Among 10 crystals of space group R-3c, which one reaches an effective hole mass of 0.691 mₑ, within 0.050 mₑ? Candidates are calculated one by one with r2SCAN in VASP. From earlier calculations, the minimum direct gap of each candidate is already known:

| candidate | minimum direct gap (eV) |
|---|---|
| YAlO3 | 5.7 |
| ZnCS3 | 1.3 |
| LaAlO3 | 4.5 |
| LaCrS3 | 0.8 |
| LaAlS3 | 1.8 |
| LuInO3 | 1.9 |
| TaAgO3 | 2.3 |
| LuScO3 | 3.5 |
| LiTaO3 | 3.8 |
| Lu2S3 | 3.2 |

Going by earlier results for crystals of space group R-3c, those with a larger minimum direct gap mostly have a larger effective hole mass. This guides which one to try. I began with LuInO3 and got an effective hole mass of 0.833 mₑ. With the last result too high, ZnCS3 follows (minimum direct gap 1.3 eV, which is smaller), and it gives 0.781 mₑ. Since the result is above the target, I picked LaCrS3, with a smaller minimum direct gap of 0.8 eV, and got 0.294 mₑ. Unfortunately the search came up empty. What I have so far, combined with the rule used to pick candidates, says the wanted minimum direct gap lies between 0.8 eV and 1.3 eV. None of the untried candidates falls in that range. Closest was ZnCS3, at 0.781 mₑ.